### A crystal with a set minimum direct gap, sought among crystals of space group Pm

Among 13 crystals of space group Pm, one with a minimum direct gap of 1.38 eV, within 0.08 eV, is to be found. Candidates are calculated one at a time with PBEsol in CP2K.

Listed below is the mean atomic mass of each candidate, known beforehand.

<table>
<tr><th>candidate</th><th>mean atomic mass (u)</th></tr>
<tr><td>HfWO5</td><td>63.2</td></tr>
<tr><td>HfSn3O8</td><td>55.2</td></tr>
<tr><td>Ga3AlN4</td><td>36.5</td></tr>
<tr><td>ZnCd4HgTe6</td><td>123.4</td></tr>
<tr><td>Cd2Pb6Se5S3</td><td>122.4</td></tr>
<tr><td>Si5PbN8</td><td>32.8</td></tr>
<tr><td>TaSbO5</td><td>54.7</td></tr>
<tr><td>Hg2Pb6Se5S3</td><td>133.5</td></tr>
<tr><td>Zn2Pb6Se5S3</td><td>116.6</td></tr>
<tr><td>SiGe2SnO8</td><td>35.0</td></tr>
<tr><td>ZrGe2SnO6</td><td>45.1</td></tr>
<tr><td>BaZn4Pb7S12</td><td>93.1</td></tr>
<tr><td>ZrSnPb2O6</td><td>72.0</td></tr>
</table>

Among crystals of space group Pm, a higher mean atomic mass has mostly gone with a smaller minimum direct gap in earlier results. The choice is guided by this.

For Ga3AlN4, taken first, the minimum direct gap is 2.29 eV. The value lies above the target. A higher mean atomic mass is therefore sought, and ZrSnPb2O6, at 72.0 u, gives 2.43 eV. The result for ZrSnPb2O6 moved away from the target, against the rule of thumb. So the mean atomic mass is not all that counts. The search continues. To bring the result down, Zn2Pb6Se5S3 is calculated next, with a higher mean atomic mass of 116.6 u. It gives 0.40 eV. A linear estimate from the last two results places the target near a mean atomic mass of 95.1 u. The closest remaining candidate, BaZn4Pb7S12 at 93.1 u, gives 1.39 eV. The target of 1.38 eV is met by this crystal. The search is complete after four runs.